Here, 12 crystals of 5 elements are candidates. One of them should have an effective hole mass of 3.2 mₑ, within 0.1 mₑ. The candidates are calculated one by one with PBEsol, using VASP. Earlier work provides minimum direct gap for each candidate, as listed in the following table.

| candidate | structure | minimum direct gap (eV) |
|---|---|---|
| Na3Ta2NbB2O12 | Amm2 | 2.411 |
| CaLiGeHO4 | P2_1 | 4.120 |
| Cs2BaSnBr5Cl | Amm2 | 1.890 |
| ZrHfTiSiO8 | I-4 | 3.439 |
| MgZrHfPbO6 | I-4 | 3.120 |
| MgAl2Ga2CdO8 | Imm2 | 2.792 |
| Ca2MgAs2H4O10 | P-1 | 4.014 |
| YTaNbInO8 | P2 | 3.467 |
| ZrHfSnPb3O9 | Pm | 2.839 |
| Rb2Ti2Cu2PN3 | Fmm2 | 0.951 |
| SrZr2Nb2Pb2O12 | R-3m | 2.210 |
| BaLiAgGeSe4 | I-4 | 0.605 |

The choice is guided by earlier results for crystals of 5 elements. In these, a larger minimum direct gap mostly went with a larger effective hole mass.

First, Na3Ta2NbB2O12 is calculated. The result is 1.9 mₑ. Too low a value is found. Next comes Ca2MgAs2H4O10, whose minimum direct gap is larger, at 4.014 eV. The result is 3.2 mₑ. The crystal sought has therefore been found.